The task is to find, among 11 crystals that contain hafnium, a crystal whose formation energy is -0.41 eV/atom within 0.10 eV/atom. Calculations with PBEsol in VASP 6.6.1 treat one candidate after another.

Earlier calculations give the mean nearest-neighbour distance of each candidate:

```
candidate    structure  mean nearest-neighbour distance (Å)
KHf2BiO6          Pmm2                                2.136
ZrHfTi2O8         Cmm2                                1.970
Hf2NbC3         I4/mmm                                2.247
Hf4VN3        P6_3/mmc                                2.312
HfTa2WMo2C6         Pm                                2.164
SrCaHfTiO6         I-4                                2.076
LiHf2           I4/mmm                                3.001
Hf3Nb2WN6         Cmmm                                2.198
Hf2GeSnO8         P2/m                                1.993
Sr2HfTiO6        Fm-3m                                2.133
HfB          rock salt                                2.395
```

Within crystals that contain hafnium, earlier results link a larger mean nearest-neighbour distance to a higher formation energy in most cases. This points the search to the next candidate.

The first candidate is SrCaHfTiO6, with a formation energy of -3.37 eV/atom.

The last value is too low. A larger mean nearest-neighbour distance points to HfB, at 2.395 Å, which gives -0.43 eV/atom.

That settles the search: this crystal is the one wanted.